The aim is to find, among 12 crystals of space group C2/c, one with a mean nearest-neighbour distance of 2.19 Å, within 0.02 Å. Candidates are calculated one by one with PET-OMAD-S+D3(BJ) in UPET. Known mean atomic masses of the candidates:

| candidate | mean atomic mass (u) |
|---|---|
| FeO4 | 24 |
| SiO2 | 20 |
| OsO4 | 51 |
| MgC2 | 16 |
| CaGa4O7 | 36 |
| Mg3Al2N4 | 20 |
| FeC5O5 | 18 |
| BaS2 | 67 |
| Zn3Al2N4 | 34 |
| RuO4 | 33 |
| CaC2 | 21 |
| PbF4 | 57 |

For crystals of space group C2/c, earlier results show mean atomic mass and mean nearest-neighbour distance mostly rising together. A higher mean atomic mass therefore points to a larger mean nearest-neighbour distance.

For FeO4, the first candidate, the mean nearest-neighbour distance comes out as 1.59 Å. Too low, so the search moves to a higher mean atomic mass and takes PbF4 (57 u), which yields 2.19 Å. This crystal fits the target, and no further candidates are needed.